Aim of this experiment: find the biaxial strain in its plane that brings the mean nearest-neighbour distance of NbSO (single layer) to 2.227 Å (tolerance 0.002 Å). Method: r2SCAN, as implemented in GPAW 26.7.0. The runs can only be carried out at the following settings: -2.4, 0, +1.2 and +2.4 %.

The first run, at 0 %, gives 2.216 Å. Known from physics: stretching a crystal usually moves its atoms apart. With the current value too low, the search moves to +2.4 % and obtains 2.240 Å. A straight line through the two latest points gives about +1.1 %. We run the nearest available setting, +1.2 %, and get 2.228 Å. The result is within the tolerance, which completes the search. In total we made three runs.